# Transverse strain of AuPbO2 (P6_3/mmc) as a function of strain along [0001] under uniaxial stress

This search uses PBE in Quantum ESPRESSO 7.5 to find out at which strain along [0001] under uniaxial stress the transverse strain of AuPbO2 (P6_3/mmc) comes to 0.9 %, within 0.1 %. For this, the options are -1.6, -0.8, +0.8 and +1.6 %, with nothing outside that list.

At +1.6 %, the first result is -0.9 %.

The current value is too low. It is known that a crystal that is stretched in one direction usually shrinks across it, so -0.8 % is the sensible next setting. It gives 0.4 %.

A linear estimate from the last two runs points to about -1.72 %. The closest setting we can use is -1.6 %, and it gives 0.9 %.

That is within tolerance of the target, so the search stops here after three runs.

All of the runs above appear in the following table, in order of execution.

| strain (%) | transverse strain (%) |
|---|---|
| 1.6 | -0.9 |
| -0.8 | 0.4 |
| -1.6 | 0.9 |